Take 14 crystals of four elements. We're looking for an effective electron mass of 1.318 mₑ, to within 0.040 mₑ. We compute one candidate at a time, with PW91 in SIESTA 5.4.2. We didn't relax the structures in this step. They'd been relaxed with PBEsol before.

Here is what earlier calculations give for the band gap of each candidate.

\begin{tabular}{lrr}
\hline
candidate & structure & band gap (eV) \\
\hline
SiGe2SnO8 & Imm2 & 1.6 \\
LaLuZr2O7 & Imma & 3.0 \\
ScAgGe2O6 & R-3 & 1.8 \\
BaSc2ZrO6 & P4/mmm & 1.3 \\
Li2LuBiS4 & C2/m & 2.0 \\
Sr2ZrSnO6 & P4/m & 3.2 \\
Li2NbBiO6 & R-3 & 1.4 \\
AlAgGe2O6 & R-3 & 1.9 \\
Hf2SiSnO8 & Pm & 2.6 \\
BaZrB2O6 & R-3 & 4.3 \\
Sr2TiSnO6 & P4/m & 2.5 \\
LaTaSi2O8 & I-4m2 & 3.0 \\
Na2Zn2SeC & P4mm & 0.6 \\
B5SbAs2P2 & I-4m2 & 0.4 \\
\hline
\end{tabular}

We look at earlier results for crystals of four elements. Those with a larger band gap mostly show a larger effective electron mass. So we choose with that in mind. Let's begin with B5SbAs2P2. We get 0.347 mₑ. The value is too low, so we move to a larger band gap. We take Sr2TiSnO6 (2.5 eV) and get 0.451 mₑ. Below target. Next is BaZrB2O6, whose band gap is larger, at 4.3 eV. We get 1.329 mₑ. This crystal fits. The search ends here.